Finding the pressure that gives TaNb2N3 (Immm) a chosen lattice parameter a

This search looks for the pressure that gives TaNb2N3 (Immm) a lattice parameter a of 3.097 Å. The tolerance is 0.001 Å. Each run uses SevenNet-l3i5 in SevenNet 0.13.0. Only 0, 1.5, 3 and 6 GPa can be used. Other settings are not available for runs.

A first calculation at 0 GPa gives 3.119 Å. So far the result is too high. Since pressure usually shortens the lattice parameters, the search moves to 3 GPa. That run gives 3.109 Å. The last two runs define a straight line. It meets the target near 6.6 GPa. The run is made at 6 GPa, the nearest setting, and gives 3.097 Å. The target is met. The search ends here, after three runs.